ZrMoC2 (P4/mmm): the strain along [001] under uniaxial stress is sought at which the density equals 7.710 g/cm³ within 0.006 g/cm³. Runs use PBEsol in GPAW 26.7.0. The available settings are limited to 0, +0.75, +1.5 and +2.25 %.

Starting at +0.75 %, the calculation gives 7.749 g/cm³.
Stretching a crystal usually lowers its density. With the value too high, the next run uses +1.5 % and gives 7.710 g/cm³.
The target was 7.710 g/cm³. This result is within tolerance, and the search stops here.